**Search among crystals that contain silicon by shear modulus**

This section searches 13 crystals that contain silicon for one with a shear modulus of 96 GPa, within 3 GPa, calculating one candidate at a time with MACE-MPA-0 in MACE. Listed below is the volume per atom for each candidate, as found in earlier calculations.

```
candidate      structure  volume per atom (Å³)
Ni5Pd3Si8             Pm                 13.12
CoCuSi2           Pmn2_1                 12.45
V6PdSi              Pm-3                 13.21
WSiC2              P-4m2                 11.59
Si2SnS3O3             P1                 19.20
CoIr5Si2Ge            Pm                 13.73
ZrSi4GeSn2O16       Fmmm                 10.11
Ti2NiIrSi2        Pmn2_1                 14.05
SiGe8Sn3            P31m                 25.96
TiSi2GeO8             Pm                  9.08
Co3PtSi4            Amm2                 12.00
Pd2Pt2SiGe3           Pm                 16.20
YbZrSi2             Amm2                 19.60
```

Guiding the choice is a trend seen in earlier results for crystals that contain silicon: a larger volume per atom mostly goes with a lower shear modulus.

A first calculation, for WSiC2, yields a shear modulus of 70 GPa.

With the value below the target, TiSi2GeO8 is tried next for its smaller volume per atom of 9.08 Å³. The result is 155 GPa.

From a linear estimate through the last two results, the target lies near a volume per atom of 10.82 Å³. The closest remaining candidate is ZrSi4GeSn2O16, at 10.11 Å³, which gives 115 GPa.

After three runs, the search ends without a match. The results and the guiding rule place the volume per atom of the wanted crystal between 10.11 Å³ and 11.59 Å³, but no candidate not yet tried lies in that interval. Closest result: ZrSi4GeSn2O16, with 115 GPa.